A search over biaxial strain in the (001) plane for a chosen mean nearest-neighbour distance of Cu6Sn5 (C2/c)

The aim was to find the biaxial strain in the (001) plane at which the mean nearest-neighbour distance of Cu6Sn5 (C2/c) reached 2.566 Å, within 0.002 Å. This was done with PBEsol calculations in VASP 6.6.1. Runs were possible at -1, 0, +1 and +2 % and at no intermediate or further settings.

The search began at 0 %, which gave 2.580 Å. At this stage the result was too high. It is known that stretching a crystal usually moves its atoms apart, so the search moved to -1 %. There the value was 2.566 Å. Since this fell within the tolerance, the search stopped after two runs.